**Searching crystals that contain gallium for a target minimum direct gap**

Which of 12 crystals that contain gallium has a minimum direct gap of 3.924 eV, within 0.100 eV? This is found by calculations with r2SCANh in VASP, one candidate at a time. Before these calculations, the structures had been relaxed with LDA. The candidates are listed below, with their known mean atomic mass.

| candidate | mean atomic mass (u) |
|---|---|
| GaIn2BiO6 (R3) | 60 |
| AlGaIn2O6 (R3) | 42 |
| ScGaIn2O6 (R3) | 44 |
| GaInP2 (P3m1) | 62 |
| Lu2ScGaO6 (P-6m2) | 56 |
| La2GaInO6 (P4/mmm) | 56 |
| Ga2O3 (P-3m1) | 37 |
| GaInAs2 (P3m1) | 84 |
| Ga5InAs3P3 (P3m1) | 65 |
| LuGaIn2O6 (R3) | 57 |
| Ga5InBi3As3 (P3m1) | 110 |
| La2AlGaO6 (P4/mmm) | 47 |

It has been found for crystals that contain gallium that, where the mean atomic mass is higher, the minimum direct gap is mostly smaller. This guides the search. A first calculation is made for Ga5InAs3P3. It gives 1.192 eV. Too low a value is found. Next comes Ga2O3, whose mean atomic mass is lower, at 37 u. The result is 3.895 eV. With this crystal, the search is complete after two runs.